Which of 10 crystals with the wurtzite structure reaches a shear modulus of 46 GPa, within 2 GPa? We compute candidates one by one using PW91 in SIESTA 5.4.2.

The table lists the volume per atom of every candidate, taken from earlier calculations.

| candidate | volume per atom (Å³) |
|---|---|
| ZnO | 12.2 |
| CdSe | 29.3 |
| InP | 26.8 |
| AlP | 21.2 |
| SiSn | 28.3 |
| MgO | 12.3 |
| WN | 12.0 |
| ZnSe | 23.4 |
| GaP | 21.2 |
| BP | 12.0 |

Earlier results for crystals with the wurtzite structure show that those with a larger volume per atom mostly have a lower shear modulus. This guides the choice of candidates. The calculation for ZnSe, our first pick, gives 26 GPa. Since the value is too low, we try AlP, which has a smaller volume per atom (21.2 Å³). Result: 45 GPa. This is the crystal we want, and the search ends.